Among 11 crystals that contain hydrogen, one with a density of 4.608 g/cm³, within 0.100 g/cm³, is to be found. Candidates are calculated one at a time with PET-OMAD-S in UPET 0.3.1. For guidance, the already known mean atomic mass of every candidate is tabulated below.

| candidate | mean atomic mass (u) |
|---|---|
| Na2HF (P4/mmm) | 16.50 |
| AlH3 (Fd-3m) | 7.50 |
| BaAlGeH (P3m1) | 59.49 |
| Li2HCl (P4/mmm) | 12.58 |
| Ca3Ga3Ge2SnH3 (R3) | 49.70 |
| CsRbH2 (P4/mmm) | 55.10 |
| HfWH2O6 (R-3) | 46.03 |
| Sr5As3H (P6_3/mcm) | 73.76 |
| K6ZnCdH10 (I-42m) | 23.47 |
| TiH2 (fluorite) | 16.63 |
| Ca2CdH6 (I4/mmm) | 22.07 |

The choice was guided by earlier results for crystals that contain hydrogen: where the mean atomic mass is higher, the density is mostly higher as well.

A first calculation, for CsRbH2, gives 3.205 g/cm³. Below target, so the next candidate has a higher mean atomic mass: Sr5As3H at 73.76 u, giving 4.621 g/cm³. This crystal matches the target, so the search is stopped. Total: two runs.